Calculations with PET-OMat-S in UPET 0.3.1 are used to determine the biaxial strain in the (001) plane at which CoNi2RuSi8 (P4mm) attains an in-plane stress of −0.61 GPa, to within 0.10 GPa. The calculations, however, can be carried out only at the settings -1, -0.5, +0.5 and +1 %, and the answer must therefore be sought among these values.

A first calculation at −1 % yields −1.25 GPa. It is known that more stretching needs more tensile stress. With the current value too low, this fixes the side on which the search must continue, and the run with +0.5 % returned 0.56 GPa. A linear estimate from the last two results places the target at about −0.47 %, so the next run is made at −0.5 %, the closest setting available, and gives −0.59 GPa. The value is within the tolerance, so the search stops at this point.